The target is a band gap of 2.09 eV for CdS (zinc blende), to within 0.04 eV. The setting varied is thickness of a film with (110) faces, and each run uses PW91 in VASP. Relaxed structures served as input, obtained beforehand with PBE. The data cover the settings 4.2, 8.4, 12.5 and 16.7 Å and no others.

The search begins at 16.7 Å, with a result of 1.37 eV. Too low a value at the very first setting, which lies at one end of the range, leaves settings on one side only. Of these, 8.4 Å is tried next and gives 1.67 eV. The last step went the right way but not far enough, so the next run goes further, to 4.2 Å. It gives 2.09 eV. The search is complete after three runs, since the result lies within the tolerance.